# Adjusting the shear strain between [100] and [010] to set the minimum direct gap of BaSrHf2O6 (Imm2)

We seek the shear strain between [100] and [010] at which BaSrHf2O6 (Imm2) has a minimum direct gap of 4.09 eV, to within 0.01 eV, and determine it with MS2 calculations in VASP. The structures used here are not relaxed with the present method but had been relaxed earlier with r2SCAN. For this question the available settings are 0, +1.12, +2.25 and +3.38 %, and the answer must be drawn from among them.

We begin at 0 % and obtain 4.12 eV. The first run used a setting at one end of the available range, and its value came out too high. Only the settings on one side of it therefore remain, and the next is +2.25 %, which gives 4.05 eV. A straight line through the last two points meets the target at about +1.0 %. The nearest available setting, +1.12 %, yields 4.09 eV. This lies within the tolerance of the target, so the search ends after three runs.